The aim of this numerical experiment is to find the strain along [001] under uniaxial stress at which the uniaxial stress of EuIn2Si2 (P4mm) reaches −1.316 GPa, within 0.100 GPa, using PBEsol calculations in VASP. Within the present set of calculations, the setting can take only the values -2.4, -1.2, +1.2 and +2.4 %, and values in between are not accessible.

A first calculation at +2.4 % gives a value of 1.258 GPa.

As the current result is too high and more stretching needs more tensile stress, the search continues on the side this indicates, with −1.2 %. That run gives −0.609 GPa.

Fitting a straight line to the last two results suggests a setting of about −2.6 %. The run at −2.4 %, which is closest to this estimate, gives −1.332 GPa.

That is close enough to the target, so the search stops at this point, having taken three runs.

The complete sequence of runs, from the first to the last, is given in the following table.

```
strain (%)  uniaxial stress (GPa)
2.4                         1.258
−1.2                       −0.609
−2.4                       −1.332
```